Calculations with PBE in VASP 6.6.1 were used to establish at which pressure the density of TiPt3Si4 (Pm) comes to 10.06 g/cm³, with a tolerance of 0.02 g/cm³. Only the settings 0, 1.5, 3, 4.5 and 6 GPa can be used for the runs.

The first run, at 3 GPa, gave 10.16 g/cm³. As the result is too high and pressure raises the density, the search was moved accordingly. With 1.5 GPa, 10.07 g/cm³ was obtained. With this result inside the tolerance, the search was concluded after two runs.